The strain along [0001] under uniaxial stress at which the volume per atom of Si7PbC8 (P3m1) reaches 11.319 Å³, within 0.010 Å³, is determined from calculations with SevenNet-0 in SevenNet 0.13.0. Runs are possible at -3, -2, -1 and 0 % only, and no other settings were considered.

A first run at 0 % gives 11.355 Å³.

It is known that stretching a crystal usually gives it more volume. With the value so far too high, −2 % was therefore calculated next, giving 11.223 Å³.

A straight line through the last two results reaches the target at about −0.5 %. The nearest available setting, −1 %, gives 11.288 Å³.

Neither −1 % nor 0 % gives a result within the tolerance of the target, although these neighbouring settings bracket 11.319 Å³. The closest result is that of −1 %, 11.288 Å³. By linear interpolation, the target would be reached at about −0.5 %.

All runs described above are listed in the following table in the order in which they were performed.

```
strain (%),volume per atom (Å³)
0,11.355
-2,11.223
-1,11.288
```